Setting the density of states near the Fermi level of NbVN2 (P-6m2) through the thickness of a film with (11-20) faces

Using PBEsol in VASP 6.6.1, I looked for the thickness of a film with (11-20) faces that brings the density of states near the Fermi level of NbVN2 (P-6m2) to 0.529 states/eV per atom, to within 0.020 states/eV per atom. I should say that runs are possible at 4.3, 5.7, 7.1 and 8.5 Å and at nothing in between.

At 4.3 Å, the first calculation gave 0.870 states/eV per atom. The first run was at one end of the available settings, and its result came out too high. That leaves only the settings on one side, so the next run used 5.7 Å, which gives 0.518 states/eV per atom. That meets the target within the tolerance, so there was no need to go further. In all, the search used two runs.